Search log for KCl (rock salt): which share of Cl replaced by F gives a Young's modulus of 46.7 GPa, with a tolerance of 1.0 GPa? Each point is a PBEsol calculation in VASP 6.6.1. Only 0, 25, 75 and 100 % are available as settings for the runs.

The search starts at 75 %, which gives 36.5 GPa. Below target so far. To find out which way to go, the next run is at 100 % and gives 46.5 GPa. This meets the tolerance. Search finished.